Question: which of 10 crystals that contain arsenic has a longitudinal speed of sound of 2.52 km/s, within 0.03 km/s? We calculate the longitudinal speed of sound one candidate at a time, using PET-OMat-S in UPET. The mean atomic mass is already known for every candidate. It is listed below.

| candidate | structure | mean atomic mass (u) |
|---|---|---|
| Ga3In2As5 | C2 | 81.34 |
| AlIn5As6 | Pmm2 | 87.55 |
| AlInAs2 | Pmn2_1 | 72.91 |
| AlIn3BiAs3 | Amm2 | 100.65 |
| Mg3Cu3As4 | P-43m | 56.32 |
| AlIn5As3N3 | P3m1 | 72.32 |
| In6SbAs5 | Cm | 98.77 |
| In2CdSnAs2P2 | Fmm2 | 84.07 |
| In4SbAsP2 | I-42m | 89.74 |
| Hg2As3I | C2/c | 125.47 |

In earlier results for crystals that contain arsenic, candidates whose mean atomic mass is higher mostly have a longitudinal speed of sound that is lower. We rely on this when choosing.

For Ga3In2As5, the first candidate, we get 4.29 km/s.

Too high. We move to a higher mean atomic mass and try Hg2As3I (125.47 u). The result is 2.52 km/s.

This crystal meets the target of 2.52 km/s within the tolerance. We stop here, after two runs.